The search covers 8 crystals with the rock-salt structure, with the aim of finding a minimum direct gap of 3.459 eV (tolerance 0.200 eV). Candidates were calculated one after another with AM05 in Elk. All crystal structures were relaxed beforehand with r2SCAN.

Known values of the mean atomic mass for the candidates are as follows.

| candidate | mean atomic mass (u) |
|---|---|
| SrO | 51.81 |
| MgO | 20.15 |
| CaO | 28.04 |
| PbTe | 167.40 |
| RbBr | 82.69 |
| PbSe | 143.09 |
| PbS | 119.63 |
| MgS | 28.18 |

Earlier results for crystals with the rock-salt structure show that those with a higher mean atomic mass mostly have a smaller minimum direct gap. This trend guided the choice of candidates.

For PbS, the first candidate, the calculated minimum direct gap is 0.411 eV. The result is too low. The next candidate, CaO, has a lower mean atomic mass (28.04 u) and gives 3.975 eV. A straight line through the last two points reaches the target at a mean atomic mass of about 41.30 u. Among the candidates not yet calculated, SrO (51.81 u) is closest and yields 3.372 eV. With this result within the tolerance, the search is complete. It required three runs.